The search covers 11 hafnium-doped crystals, looking for a substitution energy of −2.47 eV with a tolerance of 0.10 eV. Each candidate is calculated separately with r2SCAN+SOC in the unnamed code.

Earlier calculations give the change in volume per atom of each candidate, listed in the table below.

```
candidate	crystal structure	defect	change in volume (%)
Zr3TaC4	Pm-3m	Hf-doped, cell of 32 atoms	-0.288
Ti2O3	R-3c	Hf-doped, cell of 40 atoms	1.510
ScAl2	cubic Laves	Hf-doped, cell of 24 atoms	-0.781
TiNbAl2Ru4	R-3m	Hf-doped, cell of 32 atoms	0.492
TiCoSi	P-62m	Hf-doped, cell of 27 atoms	1.311
Y5Si3	P6_3/mcm	Hf-doped, cell of 32 atoms	-1.664
VB2	P6/mmm	Hf-doped, cell of 24 atoms	3.800
Ga2O3	C2/m	Hf-doped, cell of 30 atoms	4.558
TaCo3	Cu3Au type	Hf-doped, cell of 32 atoms	0.625
InN	wurtzite	Hf-doped, cell of 36 atoms	0.274
YC2	I4/mmm	Hf-doped, cell of 24 atoms	-3.144
```

For hafnium-doped crystals, earlier results link a larger change in volume per atom with a lower substitution energy in most cases, which indicates where to look next. First, Hf-doped Zr3TaC4 is calculated, giving a substitution energy of −0.17 eV. With the result above the target, the search moves to a larger change in volume per atom and takes Hf-doped VB2 (3.800 %), which gives −0.01 eV. The step to Hf-doped VB2 led away from the target, against the rule of thumb, so the change in volume per atom cannot be the whole story. The search carries on. A value that is too high calls for a larger change in volume per atom, so Hf-doped Ga2O3, whose change in volume per atom is 4.558 %, is calculated next, giving −2.49 eV. This crystal meets the target of −2.47 eV, so the search ends after three runs.